## Finding a crystal with a target transverse speed of sound among crystals of space group Immm

Among 11 crystals of space group Immm, I look for a transverse speed of sound of 3.690 km/s within 0.100 km/s. Each candidate is calculated in turn with SevenNet-l3i5 in SevenNet.

The mean nearest-neighbour distance of each candidate is known from earlier calculations and is listed in the table below.

| candidate | mean nearest-neighbour distance (Å) |
|---|---|
| Ti2NbWO8 | 2.00 |
| La2ScS3 | 2.75 |
| Zr2HfN3 | 2.27 |
| Co2Ir | 2.53 |
| Ni2Pd | 2.54 |
| Sr2PdSe3 | 2.70 |
| WSi3O8 | 1.82 |
| Pb5Se4S | 3.07 |
| RuGe3O8 | 1.92 |
| Mg2SnS3 | 2.62 |
| CuAg2PtSn2 | 2.77 |

In earlier results for crystals of space group Immm, candidates with a larger mean nearest-neighbour distance mostly showed a lower transverse speed of sound. I choose the next candidate accordingly.

The first candidate is Pb5Se4S, for which I obtain 1.673 km/s. With the result below the target, I move to Zr2HfN3, whose mean nearest-neighbour distance of 2.27 Å is smaller. The calculation gives 3.644 km/s. I therefore take this crystal as the one I was looking for, since its result meets the target within the tolerance. In total I made two runs.